The search covers 15 crystals of space group Pm. The goal is a longitudinal speed of sound of 7.509 km/s, within 0.200 km/s. Each candidate is calculated in turn with PBEsol in VASP.

The candidates and their mean nearest-neighbour distances from earlier calculations are listed in the table.

| candidate | mean nearest-neighbour distance (Å) |
|---|---|
| La2BrCl5 | 2.926 |
| ZrHfGeSnO8 | 1.997 |
| Al2Ga2PN3 | 1.966 |
| Al3GaSbAs3 | 2.484 |
| ScAlGa2N4 | 1.929 |
| TaNbV2O10 | 1.815 |
| K2Y2SO3 | 2.455 |
| ZnCd2HgSe3S | 2.489 |
| PdPt2IrSi4 | 2.408 |
| Zn4TeSeS2 | 2.374 |
| Ga4Sb2AsP | 2.451 |
| Al5GaN6 | 1.896 |
| Al3InN4 | 1.914 |
| MgZnCd2Te4 | 2.716 |
| ZrSiGeSnO8 | 1.903 |

Among crystals of space group Pm, those with a larger mean nearest-neighbour distance mostly have a lower longitudinal speed of sound. Earlier results show this. The search uses it.

The search starts with PdPt2IrSi4, whose longitudinal speed of sound is 5.258 km/s. The result is below the target, so a crystal with a smaller mean nearest-neighbour distance comes next. This is Al2Ga2PN3, with 1.966 Å. Its result is 7.812 km/s. A linear estimate from the last two results gives a mean nearest-neighbour distance of about 2.018 Å. The nearest remaining candidate is ZrHfGeSnO8, with 1.997 Å. Its result is 7.065 km/s. The expected range for the mean nearest-neighbour distance is 1.966 Å to 1.997 Å. It follows from the results so far and the rule that guided the search. No untried candidate lies inside it. The closest result was Al2Ga2PN3's, at 7.812 km/s. The search ends here.